This search goes through 12 crystals of three elements, calculating the minimum direct gap of each in turn with PBE in GPAW, until one reaches 4.5 eV within 0.1 eV.

Known values of the formation energy, from earlier calculations, for each candidate:

```json
[
  {"candidate": "SnPbO2 (R3m)", "formation energy (eV/atom)": -0.99},
  {"candidate": "K3PBr6 (Fm-3m)", "formation energy (eV/atom)": -1.19},
  {"candidate": "CsFeTe2 (C2/c)", "formation energy (eV/atom)": -0.53},
  {"candidate": "ZrSiO4 (Fmmm)", "formation energy (eV/atom)": -2.92},
  {"candidate": "LiNbO3 (P4mm)", "formation energy (eV/atom)": -2.54},
  {"candidate": "K2LiSb (Cmcm)", "formation energy (eV/atom)": -0.49},
  {"candidate": "Zn3SnO4 (P3m1)", "formation energy (eV/atom)": -1.25},
  {"candidate": "HfSiC2 (R3m)", "formation energy (eV/atom)": -0.02},
  {"candidate": "ZrHf3O8 (Pmm2)", "formation energy (eV/atom)": -3.41},
  {"candidate": "ZrGeO4 (P2_12_12)", "formation energy (eV/atom)": -2.42},
  {"candidate": "Na2ZnO2 (P2_1/c)", "formation energy (eV/atom)": -1.36},
  {"candidate": "AlIn3P4 (P-43m)", "formation energy (eV/atom)": -0.34}
]
```

Guiding the choice is a trend from earlier results for crystals of three elements: those with a higher formation energy mostly have a smaller minimum direct gap. The first candidate is HfSiC2, and its minimum direct gap comes out as 1.3 eV. Below target, so the search moves to a lower formation energy: LiNbO3 at -2.54 eV/atom gives 2.7 eV. That is too low, so a crystal with a lower formation energy is next: ZrHf3O8, whose formation energy is -3.41 eV/atom. It gives 4.5 eV. With a result matching 4.5 eV, this crystal is the one looked for. It took three runs.